**Which biaxial strain in its plane gives Ga2SeS (single layer) the wanted mean nearest-neighbour distance**

The goal is to find the biaxial strain in its plane at which the mean nearest-neighbour distance of Ga2SeS (single layer) comes to 2.4055 Å, give or take 0.0020 Å. The tool for this is PBEsol, run in VASP. The calculations could be run only at 0, +1.5, +3 and +4.5 %.

The first run, at 0 %, gives 2.3938 Å. The result is too low. Basic physics says that stretching a crystal usually moves its atoms apart. This makes +1.5 % the sensible next setting. It returns 2.4064 Å. The value falls within the tolerance. With two runs, the search is complete.